## Finding the biaxial strain in the (100) plane that gives RbN3 (P4/mmm) a target mean nearest-neighbour distance

We want the biaxial strain in the (100) plane at which RbN3 (P4/mmm) has a mean nearest-neighbour distance of 1.6489 Å, give or take 0.0010 Å. The runs below use PBEsol in Quantum ESPRESSO 7.5. For this one, runs can be done at -1.5, 0, +1.5 and +3 % and nowhere in between.

A first calculation at 0 % comes out at 1.6563 Å. At this point the result is too high. The physics helps here: stretching a crystal usually moves its atoms apart. So -1.5 % is the sensible next step, and it returns 1.6490 Å. That is within the tolerance, so the search stops here.